Which of 8 crystals of space group Pm has a minimum direct gap of 2.508 eV, within 0.080 eV? We calculate the minimum direct gap with TPSS in VASP 6.6.1, one candidate after another.

For each candidate, the mean nearest-neighbour distance is already known from earlier calculations:

| candidate | mean nearest-neighbour distance (Å) |
|---|---|
| Sb2As2Te5Se | 2.813 |
| Al4As3P | 2.426 |
| Bi2Sb2Te5Se | 3.016 |
| AlGaIn2N4 | 1.974 |
| Zr2TiPb3O9 | 2.065 |
| Al2In2SbAs3 | 2.541 |
| TiSn2Pb3O9 | 2.074 |
| Ga4As3P | 2.425 |

The choice follows a trend from earlier results for crystals of space group Pm: where the mean nearest-neighbour distance is larger, the minimum direct gap is mostly smaller.

For the first candidate, Bi2Sb2Te5Se, the calculation yields 0.475 eV. This is too low, so we turn to a crystal with a smaller mean nearest-neighbour distance: Ga4As3P, with 2.425 Å, which gives 0.733 eV. To bring the result up, we take a crystal with a smaller mean nearest-neighbour distance, namely Zr2TiPb3O9 at 2.065 Å. Its result is 2.656 eV. Drawing a straight line through the two latest results, we expect the target at a mean nearest-neighbour distance of about 2.093 Å. We take TiSn2Pb3O9, at 2.074 Å the closest left, and obtain 2.208 eV. None of the untried candidates has a mean nearest-neighbour distance between 2.065 Å and 2.074 Å, the range in which the results so far and the search rule place the wanted crystal. The search therefore ends after four runs without finding it. The closest value belongs to Zr2TiPb3O9, at 2.656 eV.